# Pressure needed to reach a target lattice parameter a in HfZn2SnO6 (R3)

For HfZn2SnO6 (R3), the question is which pressure gives a lattice parameter a of 5.2287 Å, within 0.0050 Å. Calculations with PBEsol, run in VASP, are used to answer it. Keep in mind that runs exist only for 0, 4, 8 and 16 GPa, so the answer must be one of these settings.

A first calculation at 0 GPa yields 5.2727 Å.

The value so far is too high. Since pressure usually shortens the lattice parameters, the next setting to try is 4 GPa, which gives 5.2431 Å.

Going on in the same direction, the next calculation is at 8 GPa. It gives 5.2169 Å.

No available setting meets the target. Of the neighbouring settings 4 GPa and 8 GPa, whose results bracket 5.2287 Å, neither is close enough, and 8 GPa comes nearest with 5.2169 Å. Linear interpolation between them puts the target at about 6.2 GPa.